## Selecting among crystals with the wurtzite structure by minimum direct gap

Which of 9 crystals with the wurtzite structure has a minimum direct gap of 0.75 eV, within 0.10 eV? To answer this, the minimum direct gap is calculated with WC in GPAW for one candidate after another. The structures used here come from an earlier relaxation with PBEsol. For each candidate, the mean atomic mass is already known and is given in the following table.

```
candidate  mean atomic mass (u)
BeO                        12.5
AlN                        20.5
AlSb                       74.4
AlP                        29.0
AlAs                       51.0
CdTe                      120.0
CdS                        72.2
BP                         20.9
ZnSe                       72.2
```

For crystals with the wurtzite structure, earlier results indicate that the minimum direct gap is mostly smaller where the mean atomic mass is higher. The choice of candidates follows this trend.

1. A first calculation for CdS gives a minimum direct gap of 1.07 eV.
2. Since the value is too high, the next choice is AlSb, with a higher mean atomic mass of 74.4 u. The result is 0.99 eV.
3. That is too high. A candidate with a higher mean atomic mass is needed, so CdTe (120.0 u) comes next and gives 0.68 eV.

With this result, the search for a crystal near 0.75 eV is complete.